Finding a target transverse speed of sound among crystals that contain magnesium

I tried to identify which of 12 crystals that contain magnesium has a transverse speed of sound matching 1.91 km/s within 0.09 km/s. For this I ran MACE-MPA-0 calculations in MACE, one candidate at a time. The table below lists the mean atomic mass of each candidate, which was already known.

| candidate | structure | mean atomic mass (u) |
|---|---|---|
| MgVO3 | Cmcm | 24.65 |
| Mg2TiGeO6 | R3 | 26.51 |
| MgTeO | R3 | 55.97 |
| MgAg | R-3m | 66.09 |
| MgHfAl2O6 | R3 | 35.28 |
| Mg6Sb3As | R-3m | 58.60 |
| MgAlGa3CdO8 | R3m | 35.78 |
| Mg3HgSe2S2 | P3m1 | 61.95 |
| MgZnCd2Te2Se2 | P1 | 90.96 |
| Mg2ZnPd | P4/mmm | 55.10 |
| Mg2ZnHgO4 | Amm2 | 47.32 |
| CaMgH4 | P2_1/m | 11.40 |

Earlier results for crystals that contain magnesium show that those with a higher mean atomic mass mostly have a lower transverse speed of sound. I used this to guide my choice.

1. The first candidate I calculated was Mg3HgSe2S2, and its transverse speed of sound came out as 2.11 km/s.
2. To bring the result down, I went to MgAg, which has a higher mean atomic mass (66.09 u). Its result was 1.95 km/s.

This crystal matches the target of 1.91 km/s within the tolerance, which ended my search.